This exercise looks for a band gap of 2.3 eV, within 0.1 eV, among 11 crystals of space group R3. Candidates are run one after the other with PBE in Quantum ESPRESSO. These calculations start from structures relaxed with PBEsol.

The following table gives the known mean atomic mass for each candidate.

```
candidate   mean atomic mass (u)
Ta3MoO6                     73.5
AlInO3                      38.0
GaIn3O6                     51.0
Mg2GeSnO6                   33.6
Ta3MoS6                     83.1
MgZnSiSnO6                  33.2
Ta3MoSe6                   111.3
ScIn3O6                     48.5
NaLiTaNbO6                  40.0
Mg2SiSnO6                   29.1
Al2GaInSe6                  71.2
```

Earlier results for crystals of space group R3 suggest a rule. Those with a higher mean atomic mass mostly show a smaller band gap, and this steers the choice. First we calculate MgZnSiSnO6: the band gap is 2.7 eV. The value is too high. AlInO3, with a higher mean atomic mass of 38.0 u, comes next and gives 2.5 eV. Since the value is above the target, the next choice is NaLiTaNbO6, whose mean atomic mass is higher at 40.0 u. The result is 3.2 eV. The rule of thumb fails for NaLiTaNbO6, whose result moved away from the target. Since the mean atomic mass is not the only factor, we keep searching. We need a lower value and therefore a higher mean atomic mass. The next candidate, ScIn3O6 (48.5 u), yields 2.2 eV. The search ends with this crystal, which meets the target after four runs.